**A scan over the biaxial strain in the (0001) plane to reach a wanted density for TiSiC2 (P3m1)**

Using UPET with PET-OMAD-S, we search for the biaxial strain in the (0001) plane at which TiSiC2 (P3m1) has a density of 3.63 g/cm³, to within 0.01 g/cm³. Runs can be done at -2.4, -1.2, 0, +1.2 and +2.4 %, but not at any setting in between or beyond.

The search begins at 0 %, with a result of 3.58 g/cm³. Physics helps here: stretching a crystal usually lowers its density. As the current value is too low, we move to -1.2 %. The result is 3.62 g/cm³. That falls close enough to 3.63 g/cm³, and the search is done.